Which of 13 crystals of space group I-4m2 has a band gap of 1.566 eV, within 0.060 eV? The band gap is calculated with PBEsol in Quantum ESPRESSO, one candidate at a time.

The formation energy of every candidate has been calculated before. These values appear in the table.

| candidate | formation energy (eV/atom) |
|---|---|
| Al3Sb2As | -0.20 |
| HfSi2GeO8 | -2.59 |
| AlGa2P3 | -0.46 |
| TiCoNiSi2 | -0.67 |
| Al3Sb2N | -0.11 |
| AlGa2Sb2As | 0.02 |
| Mg5TeS4 | -1.27 |
| Al3Sb2P | -0.22 |
| AlGa4As4P | -0.35 |
| Mg2Cd3TeS4 | -0.87 |
| Al2InP3 | -0.44 |
| Al2GaAs2P | -0.43 |
| MnCoCu2O4 | -0.81 |

Earlier work on crystals of space group I-4m2 links formation energy to band gap. A higher formation energy mostly comes with a smaller band gap. The choice of candidates follows this.

Al3Sb2As is calculated first and gives 0.892 eV. Below target. We move to a lower formation energy and calculate Mg2Cd3TeS4, at -0.87 eV/atom. This gives 0.827 eV. The result for Mg2Cd3TeS4 moved away from the target, against the rule of thumb. So the formation energy is not all that counts. The search continues. Since the result is too low, the next choice is Mg5TeS4, with a lower formation energy of -1.27 eV/atom. The calculation gives 1.573 eV. Mg5TeS4 gives 1.573 eV and meets the target. The search needed three runs.